Which of 11 crystals that contain copper has a bulk modulus of 72.41 GPa, within 4.00 GPa? We calculate the bulk modulus one candidate at a time with PET-OMat-S in UPET.

Earlier calculations give the formation energy of each candidate, listed below.

\begin{tabular}{lr}
\hline
candidate & formation energy (eV/atom) \\
\hline
Al2CoCu (Pmc2\_1) & -0.32 \\
CuSiP2 (I-42d) & -0.14 \\
Cu3Bi (Pmmn) & 0.14 \\
InCd2CuS4 (I-42m) & -0.56 \\
CoNi2Cu4Ir (Pm) & 0.05 \\
Al6Cu2Pt (P-3m1) & -0.42 \\
NiCuRu2 (Pmmm) & 0.28 \\
Co4Ni5Cu3 (Pmm2) & 0.09 \\
LiInCuAu (F-43m) & -0.29 \\
CuAgAu2Sn2 (Cmcm) & -0.10 \\
ZnCuS2 (P-4m2) & -0.46 \\
\hline
\end{tabular}

Earlier results for crystals that contain copper show that those with a higher formation energy mostly have a higher bulk modulus, which guides our choice among them.

The first result, for InCd2CuS4, is 58.23 GPa. The result is below the target. Next is Al6Cu2Pt, with a higher formation energy of -0.42 eV/atom, giving 101.92 GPa. Fitting a straight line to the last two results gives a formation energy near -0.51 eV/atom. Running ZnCuS2, at -0.46 eV/atom, yields 74.62 GPa. With this result the crystal meets the target of 72.41 GPa, and we stop after three runs.